I wanted to find the pressure at which the mean nearest-neighbour distance of SrTe (rock salt) reaches 3.35 Å, within 0.01 Å, using MS2 calculations in VASP 6.6.1. My runs are restricted to a fixed set of settings, namely 0, 0.5, 1 and 2 GPa.

Starting point: 0.5 GPa, result 3.33 Å.
The value so far is too low. Since pressure usually brings the atoms closer together, I moved to 0 GPa, which gave 3.35 Å.
The result lies within the tolerance of the target, so no further runs are needed.